In this example we had 8 crystals that contain sulfur and wanted to find one with a volume per atom of 25.798 Å³, within 0.300 Å³. We calculated the volume per atom with LDA in VASP, one candidate at a time.

For every candidate, the mean atomic mass was known in advance. It is given in the table below.

| candidate | structure | mean atomic mass (u) |
|---|---|---|
| Sn4TeSeS2 | Pm | 93.2 |
| Pd3PbS4 | Pmmm | 81.8 |
| Pb2SeS | C2/m | 131.4 |
| TiMoS4 | P-3m1 | 45.3 |
| HfS2 | Pca2_1 | 80.9 |
| HfWSeS3 | P3m1 | 89.6 |
| Ti2Ge2SeS | P4mm | 58.7 |
| ZnCdHgS3 | Imm2 | 79.1 |

Among crystals that contain sulfur, a higher mean atomic mass had mostly gone together with a larger volume per atom in earlier results. This pattern helped us decide which candidate to try.

We began with Pb2SeS and obtained a volume per atom of 26.344 Å³. The result was above the target. We therefore picked HfWSeS3, with a lower mean atomic mass of 89.6 u, and got 19.349 Å³. The last value was too low, so we looked for a higher mean atomic mass. With 93.2 u, Sn4TeSeS2 fit, and it gave 25.721 Å³. That was close enough, and we had found the crystal we were after.